The question is which of 9 crystals of space group Cm has an electronic permittivity of 9.693, within 0.200. The electronic permittivity is calculated one candidate at a time with r2SCAN+D3(BJ) in the unnamed plane-wave code.

Earlier calculations give the band gap for every candidate. The following table lists them.

```json
[
  {"candidate": "ScGa2N3", "band gap (eV)": 2.66},
  {"candidate": "Be2I3Br", "band gap (eV)": 4.59},
  {"candidate": "Ba2Sr2CaO5", "band gap (eV)": 2.87},
  {"candidate": "Be2IBr3", "band gap (eV)": 5.42},
  {"candidate": "GaBP2", "band gap (eV)": 1.18},
  {"candidate": "AlGa2N3", "band gap (eV)": 3.13},
  {"candidate": "ScAlGa4N6", "band gap (eV)": 2.90},
  {"candidate": "B2AsP", "band gap (eV)": 1.22},
  {"candidate": "Ca3NbVO8", "band gap (eV)": 3.97}
]
```

For crystals of space group Cm, earlier results link the band gap and the electronic permittivity. Where the band gap is larger, the electronic permittivity is mostly lower. This guides the selection. The calculation for Ba2Sr2CaO5 comes first. It yields 3.724. The value is below the target. The next candidate needs a smaller band gap. GaBP2 has 1.18 eV and gives 9.717. This is the crystal that was looked for. No further candidates need to be checked.